Using PBEsol in the unnamed plane-wave code, we search for the thickness of a hydrogen-capped film with (311) faces that brings the minimum direct gap of Si (diamond) to 1.8 eV, accepting any result within 0.1 eV. The calculations can be done at 6.6, 9.8, 13.1 and 16.4 Å and at no other settings.

At 13.1 Å, the starting point, the result is 1.1 eV. This is too low. A single run says nothing about which way the value moves, so we tried 6.6 Å as well and got 1.8 eV. That meets the target of 1.8 eV within the tolerance, which ends the search after two runs.